At what shear strain between [001] and [110] does AlAs (zinc blende) get a band gap of 1.441 eV, within 0.010 eV? Calculations with PBE in Elk 10.4.9 answer that. Keep in mind that calculations could only be done for 0, +1.5, +3 and +4.5 %.

At 0 %, the first calculation comes out at 1.507 eV. With the first run at the end of the range already too high, the search could only move one way. Running +3 % gave 1.363 eV. Linearly, the last two runs point to about +1.4 %. I used +1.5 %, the nearest setting, and got 1.442 eV. Close enough: the result is within tolerance, and three runs were needed in total.